Selection of a crystal with a target minimum direct gap from crystals that contain selenium

The question addressed here is which of 12 crystals that contain selenium has a minimum direct gap of 0.8 eV, within 0.1 eV. The minimum direct gap is calculated with RPBE+D3 in VASP, one candidate at a time.

The known mean atomic masses of the candidates are listed in the table below.

| candidate | structure | mean atomic mass (u) |
|---|---|---|
| In2SeS | Pmn2_1 | 85.2 |
| Cd3HgSe4 | P-43m | 106.7 |
| Li2Se | antifluorite | 31.0 |
| Mg2Zn4Te3Se3 | P3m1 | 77.5 |
| Ga2TeSe | R3m | 86.5 |
| KLiH2Se2 | P-4m2 | 34.3 |
| Al2TeSe | R3m | 65.1 |
| BiSbTeSe2 | R3m | 123.3 |
| MgZn2CdSe4 | Pm | 72.9 |
| ZnSe | zinc blende | 72.2 |
| BiSbTe2Se | R3m | 133.0 |
| CdSe | wurtzite | 95.7 |

Within crystals that contain selenium, earlier results show a smaller minimum direct gap mostly accompanying a higher mean atomic mass, which guides the selection. The first candidate is Cd3HgSe4, whose minimum direct gap comes out as 0.3 eV. This is too low, so a crystal with a lower mean atomic mass is taken next: Ga2TeSe, whose mean atomic mass is 86.5 u. It gives 0.4 eV. Since the value is too low, a candidate with a lower mean atomic mass follows, namely MgZn2CdSe4 with 72.9 u. The calculation gives 1.3 eV. A straight line through the last two results puts the target at a mean atomic mass of about 80.5 u. Mg2Zn4Te3Se3 comes nearest among those left, at 77.5 u. It gives 0.8 eV. This crystal is the one looked for, and no further candidates need to be examined.